We search 10 crystals that contain thallium for a volume per atom of 28.573 Å³, allowing a tolerance of 0.500 Å³. Each candidate is treated individually with SIESTA 5.4.2 at the optB88-vdW level.

For every candidate, the mean atomic mass is available beforehand and is summarized in the table.

| candidate | mean atomic mass (u) |
|---|---|
| Tl2ICl (Amm2) | 143 |
| Ga2Tl2Se3S (P3m1) | 102 |
| GaTlTeSe (R3m) | 120 |
| Sc2TlP3 (P-6m2) | 65 |
| Tl2SnAs2S6 (P-3) | 79 |
| TlHgBr3 (cubic perovskite) | 129 |
| Tl3Au (Pm-3n) | 203 |
| YTl (CsCl type) | 147 |
| TiTl2As2S6 (P-3) | 73 |
| RbTlO2 (R-3m) | 80 |

Within crystals that contain thallium, a higher mean atomic mass has mostly been found together with a larger volume per atom in previous results, and this observation informs which candidate is examined next. The first candidate is Tl2ICl, with a calculated volume per atom of 36.677 Å³. The result being too high, the search proceeds to RbTlO2, whose mean atomic mass of 80 u is lower. It returns 17.470 Å³. A linear estimate from the two most recent results suggests a mean atomic mass of approximately 116 u. The nearest remaining candidate is GaTlTeSe, with 120 u, which yields 31.682 Å³. Drawing a straight line through the last two points, the target corresponds to a mean atomic mass near 111 u. Of those left, Ga2Tl2Se3S is closest at 102 u, and its result is 28.455 Å³. Accordingly, this is the crystal in question, and the search ends here.